Here the candidates are 12 crystals that contain gold, and the target is a formation energy of -2.24 eV/atom within 0.07 eV/atom. We compute it with PBE+U in VASP for one crystal at a time.

Below is the mean atomic mass of each candidate, known before the search starts.

| candidate | structure | mean atomic mass (u) |
|---|---|---|
| Ni2AgAuF7 | Imma | 50.5 |
| CrAuSiO4 | Pnma | 48.7 |
| BaGdAuSe3 | Cmcm | 121.4 |
| CoAuSnF7 | Cmcm | 50.8 |
| NaCo2AuO3 | P2_12_12_1 | 55.1 |
| EuAu2B2 | Fddd | 113.5 |
| GdAu4Ge2 | P4_2/mmc | 155.8 |
| VNiAuF6 | P4_2nm | 46.7 |
| GdAlAu | Pnma | 127.1 |
| Eu2AuPd3Si4 | P-4m2 | 93.2 |
| GdAu2Sb2 | P2_1/m | 158.9 |
| Eu4Au7Sn9 | P-4m2 | 152.8 |

Among crystals that contain gold, a higher mean atomic mass has so far mostly gone with a higher formation energy. This guides the choice of the next candidate.

Starting with Eu4Au7Sn9, we find a formation energy of -0.52 eV/atom. The value exceeds the target, so NaCo2AuO3, with a lower mean atomic mass of 55.1 u, comes next and gives -1.07 eV/atom. The value exceeds the target. Next is VNiAuF6, with a lower mean atomic mass, namely 46.7 u. The calculation gives -2.23 eV/atom. This is the crystal that meets the target of -2.24 eV/atom, so the search is complete.